Selecting from crystals that contain caesium by band gap

Calculations with LAK in VASP 6.6.1, done for one candidate at a time, are used to find which of 10 crystals that contain caesium has a band gap of 1.4 eV, within 0.1 eV. Structural relaxation preceded the calculations and was done with r2SCAN.

Below, each candidate appears with its known mean atomic mass.

```json
[
  {"candidate": "CsAgCl2 (P4/nmm)", "mean atomic mass (u)": 78},
  {"candidate": "CsRb2ScF6 (I4/m)", "mean atomic mass (u)": 46},
  {"candidate": "Cs2CdSeSO6 (R3m)", "mean atomic mass (u)": 53},
  {"candidate": "CsSnBr3 (cubic perovskite)", "mean atomic mass (u)": 98},
  {"candidate": "CsMo2BiO8 (P-3m1)", "mean atomic mass (u)": 55},
  {"candidate": "CsAlBr2Cl2 (R3m)", "mean atomic mass (u)": 65},
  {"candidate": "CsRbIn2Cl6 (F-43m)", "mean atomic mass (u)": 66},
  {"candidate": "CsScTl2F6 (I4/m)", "mean atomic mass (u)": 70},
  {"candidate": "CsRbTl2Cl6 (F-43m)", "mean atomic mass (u)": 84},
  {"candidate": "CsLaSe2 (R-3m)", "mean atomic mass (u)": 107}
]
```

Earlier results for crystals that contain caesium show that those with a higher mean atomic mass mostly have a smaller band gap. This guides the choice of candidates. The first candidate is CsAgCl2, with a band gap of 3.0 eV. Since the result is too high, the next candidate has a higher mean atomic mass. CsSnBr3, with 98 u, gives 0.8 eV. The next candidate, CsRbTl2Cl6, has a lower mean atomic mass (84 u), as the last result was too low. It gives 1.4 eV. The target is met by CsRbTl2Cl6, at 1.4 eV.